We want to find, among 12 crystals that contain silicon, one whose effective electron mass is 0.161 mₑ to within 0.020 mₑ. Each candidate is calculated in turn with r2SCAN in VASP. Earlier calculations give the minimum direct gap for every candidate, as listed in the following table.

```
candidate	structure	minimum direct gap (eV)
Hf3SiGe2N8	Pm	2.52
HfSiO4	P-3m1	4.36
SiO2	Cmcm	6.18
Cd4SiSnO8	P2/m	1.30
HfSiSn2O8	P2	3.28
SiGe11	P3m1	0.45
HfSiGe2O8	Pm	2.53
Si3CO8	P3m1	5.82
Si5Ge7N16	P1	3.87
SiSn3O8	R-3	2.12
CdAg2SiSe2S2	C2	1.22
Zn2SiGeP4	Pc	1.64
```

For crystals that contain silicon, a larger minimum direct gap mostly goes with a larger effective electron mass, as earlier results show. We use this to choose among the candidates.

The first candidate is SiGe11, and its effective electron mass comes out as 0.042 mₑ. Being below the target, this points to a larger minimum direct gap, so we try Cd4SiSnO8 at 1.30 eV. It yields 0.197 mₑ. The last two results, taken along a straight line, point to a minimum direct gap of about 1.10 eV. Among those left, CdAg2SiSe2S2 with 1.22 eV is nearest, and it gives 0.170 mₑ. The result agrees with 0.161 mₑ within the tolerance, so this is the crystal that was sought.